Tuning the density of GaInSe2 (P4/mmm) by varying the biaxial strain in the (001) plane

For GaInSe2 (P4/mmm), the biaxial strain in the (001) plane was varied to bring the density to 5.993 g/cm³, within 0.020 g/cm³. Each run was a PET-OMAD-S calculation in UPET. For this question, the available settings were 0, +1.5, +3 and +4.5 %, and each run used one of these values.

A first run was made at +1.5 %. It gave 6.225 g/cm³. At this point the value was too high. From physics, stretching a crystal usually lowers its density. Following this, +3 % was run next and gave 6.110 g/cm³. A linear estimate from the last two runs put the target at about +4.5 %. The closest setting available was +4.5 %, and the run there gave 5.987 g/cm³. This was within the tolerance of the target, so the search ended.